We look for the biaxial strain in the (001) plane at which Ta2Nb2V3N7 (C2/m) has a mean nearest-neighbour distance of 2.0701 Å, within 0.0020 Å, using r2SCAN calculations in VASP. Calculations are available only at the following settings: -1.2, 0, +1.2 and +2.4 %.

A first calculation at 0 % yields 2.0593 Å. The value so far is too low. Since stretching a crystal usually moves its atoms apart, the next run moves to +1.2 %, which gives 2.0694 Å. With this value inside the tolerance, no further runs are needed.